For WMo3Se8 (Pmm2), we look for the biaxial strain in the (010) plane that brings the effective hole mass to 0.911 mₑ, allowing a deviation of 0.003 mₑ, and we do so by running GLLB-SC calculations in GPAW. The crystal structures used here had been relaxed beforehand with r2SCAN+rVV10. We should keep in mind that runs are possible only at -1.5, -0.75, 0, +0.75 and +1.5 %.

Starting at -0.75 %, we obtain 1.039 mₑ. Since the result is too high and one point does not reveal the direction, we try -1.5 % next and obtain 1.110 mₑ. By a linear estimate from the last two runs, the target should lie at about +0.60 %. The run at +0.75 %, the nearest setting available, gives 0.919 mₑ. Since the last step helped but did not reach the target, we go further, to +1.5 %, where the calculation gives 0.912 mₑ. This meets the target of 0.911 mₑ within the tolerance, which brings the search to an end.